**Which of the crystals that contain tin reaches the wanted shear modulus?**

This report follows a search among 16 crystals that contain tin. The target is a shear modulus of 61.59 GPa within 5.00 GPa, and we calculate each candidate with MACE-MPA-0 in MACE. Earlier calculations give the mean nearest-neighbour distance for each candidate, as the table lists.

| candidate | structure | mean nearest-neighbour distance (Å) |
|---|---|---|
| GaCuSn2O6 | R3 | 2.0310 |
| Si2GeSnO8 | Immm | 1.8427 |
| ZrHfSn2O8 | P2 | 2.0578 |
| MnAg2SnS4 | I-42m | 2.4571 |
| Sn8Sb4BrCl3 | R-3m | 3.0982 |
| KLuSn2O6 | P4/mmm | 2.1826 |
| TiPt2SnS8 | C2/m | 2.4313 |
| Ni2AgSn | Pmm2 | 2.6804 |
| ZnSnO3 | Pca2_1 | 2.0407 |
| Sr3Ru2SnO9 | P4/mmm | 2.1671 |
| CuAuSi4Sn4 | C2 | 2.5717 |
| SnPb4S5 | C2/m | 2.9648 |
| Si7SnC8 | P3m1 | 1.9109 |
| HfAl2SnO6 | R3 | 1.9799 |
| Pd5PtSn8 | P2/m | 2.7522 |
| BaSr2Ti2SnO9 | P3m1 | 2.1427 |

For crystals that contain tin, earlier results show that the shear modulus mostly falls as the mean nearest-neighbour distance rises, with a larger mean nearest-neighbour distance giving a lower shear modulus. This steers the search. The first candidate is MnAg2SnS4, and its shear modulus comes out at 13.05 GPa. The last value lies below the target, so the next candidate needs a smaller mean nearest-neighbour distance. We choose GaCuSn2O6 (2.0310 Å), which gives 50.74 GPa. By linear estimate from the last two results, the target lies near a mean nearest-neighbour distance of 1.9083 Å. The closest remaining candidate, Si7SnC8 at 1.9109 Å, gives 138.71 GPa. To bring the value down, we take HfAl2SnO6, a crystal with a larger mean nearest-neighbour distance of 1.9799 Å. The result is 65.07 GPa. The result identifies this crystal as the one sought, which completes the search.